For Al2AsP (R3m), the task is to tune the thickness of a film with (11-20) faces until the band gap is 0.911 eV to within 0.030 eV. The calculations were done with PBEsol in Quantum ESPRESSO 7.5. We can only run at 5.9, 9.9, 13.8 and 17.7 Å, which means the closest match among those is the best we can report.

Starting at 9.9 Å, the result is 0.769 eV.

That's too low, and from one run there's no telling which way to go, so the second run is at 17.7 Å. It gives 0.897 eV. That's within the tolerance, so the search is done.